Using PBEsol in VASP, I searched for the biaxial strain in the (0001) plane at which Al10WMo (P312) has a volume per atom of 14.81 Å³, to within 0.05 Å³. The available runs cover -2, -1, 0, +1 and +2 % and nothing in between.

My first calculation is at 0 %. It gives 15.16 Å³.
With the value too high, I used what is known from physics: stretching a crystal usually gives it more volume. That pointed me to -2 %, and the run gave 14.69 Å³.
The target lies between the results at -2 % and 0 %, so I run -1 %, between them. It gives 14.92 Å³.
Neither -2 % nor -1 % gives a result within the tolerance, although these neighbouring settings bracket the target of 14.81 Å³. -1 % is the closer of the two, with 14.92 Å³. If the value changes linearly between them, the target lies at about -1.5 %.